Which thickness of a film with (110) faces gives SrTe (rock salt) an electron affinity of 2.63 eV, within 0.02 eV? This is found by calculation, with PBEsol in VASP 6.6.1. The available settings are 4.7, 9.4, 14 and 18.7 Å, and no others.

The first run, at 14 Å, gives 2.74 eV. Too high. The direction is not yet known, so a second run is made at 18.7 Å. It gives 2.81 eV.

Further from the target than before. Reversing direction, the run at 9.4 Å gives 2.63 eV. That is within the tolerance, so the search ends here.